### Search over the biaxial strain in the (001) plane for a target mean nearest-neighbour distance of VRuO4 (Cmmm)

The aim was to find the biaxial strain in the (001) plane at which the mean nearest-neighbour distance of VRuO4 (Cmmm) reached 1.886 Å within 0.002 Å. This was determined from PBEsol calculations in Quantum ESPRESSO. The grid of settings comprised -1.5, 0, +1.5 and +3 % only.

The initial setting was 0 %, giving 1.901 Å.

The result was too high. It is known that stretching a crystal usually moves its atoms apart. The search therefore moved to -1.5 %, and this run gave 1.887 Å.

With this result inside the tolerance, the search ended.